Which of 11 crystals that contain tellurium has a Debye temperature of 198.87 K, within 4.00 K? We calculate the Debye temperature one candidate at a time with PET-OMat-S in UPET 0.3.1.

For each candidate, the volume per atom is known from earlier calculations and appears below.

| candidate | structure | volume per atom (Å³) |
|---|---|---|
| CdNiTe2 | R-3m | 23.352 |
| Zn5TeS4 | I-4m2 | 21.916 |
| Mg4HgTe5 | I-4 | 35.005 |
| Al6Ag2As3PTe4 | Fmm2 | 26.857 |
| Zn3PbTe2SeS | Cm | 28.207 |
| Pb2TeSe | R-3m | 32.624 |
| Mn5HgTe4Se2 | P3m1 | 30.891 |
| Zn5HgTe6 | Pm | 30.693 |
| ZnTe | R3m | 29.562 |
| Hg2TeSe | P3m1 | 33.906 |
| ThBiTe | P4/nmm | 31.535 |

In earlier results for crystals that contain tellurium, volume per atom and Debye temperature mostly move in opposite directions: a larger volume per atom tends to mean a lower Debye temperature.

The search begins with Zn5TeS4, which gives 304.91 K. With the result above the target, the next choice is Mn5HgTe4Se2, which has a larger volume per atom of 30.891 Å³. Its result is 153.39 K. From a straight line through the last two points, the target should sit at a volume per atom of about 28.197 Å³. Zn3PbTe2SeS, at 28.207 Å³, is the closest one left and gives 167.15 K. A straight line through the last two results puts the target at a volume per atom of about 22.020 Å³. Of the crystals left, CdNiTe2 comes nearest, at 23.352 Å³, and gives 199.29 K. This is close enough, so the search ends with this crystal after four runs.